Screening crystals that contain tin by minimum direct gap

This search goes through 12 crystals that contain tin to find one whose minimum direct gap is 2.70 eV, within 0.10 eV. Candidates are run one at a time with HSE06@PBE in GPAW. The crystal structures were relaxed beforehand with PBEsol, a different method from the one used for these values.

To guide the choice, here is the mean atomic mass of every candidate, known before the search.

```
candidate            mean atomic mass (u)
HfGeSn2P4 (Cm)                       76.6
HfSiSn2O8 (I-4)                      47.7
BaCaSn2O6 (P4/mmm)                   51.1
ZrHfSn2O6 (P4/mmm)                   60.3
CaGaSnH (P3m1)                       57.4
HfSnO4 (P4/mmm)                      60.2
Si2SnO6 (C2)                         30.1
Na4SnO4 (P-1)                        30.5
HfSnO3 (I4/m)                        69.0
HfGe2SnO8 (Cmm2)                     47.5
Cd4Sn2Te3Se3 (P3m1)                 108.9
Si5Sn3 (Cm)                          62.1
```

In earlier results for crystals that contain tin, the minimum direct gap has mostly been smaller where the mean atomic mass is higher, so the mean atomic mass serves as a guide for picking candidates.

First up is HfSnO3, with a result of 2.41 eV. That is too low, so the next candidate has a lower mean atomic mass: Si5Sn3, with 62.1 u. It gives 0.74 eV. With Si5Sn3, the value moved away from the target instead of toward it. The mean atomic mass alone does not decide the outcome, and we continue. Since the value is too low, we pick Na4SnO4, whose mean atomic mass is lower at 30.5 u. The calculation gives 3.76 eV. From a straight line through the last two points, the target should lie near a mean atomic mass of 41.6 u. Among the remaining candidates, HfGe2SnO8 (47.5 u) is closest, and it yields 3.60 eV. Since the value is too high, we pick ZrHfSn2O6, whose mean atomic mass is higher at 60.3 u. The calculation gives 2.74 eV. This crystal therefore meets the target of 2.70 eV, and the search is complete after five runs.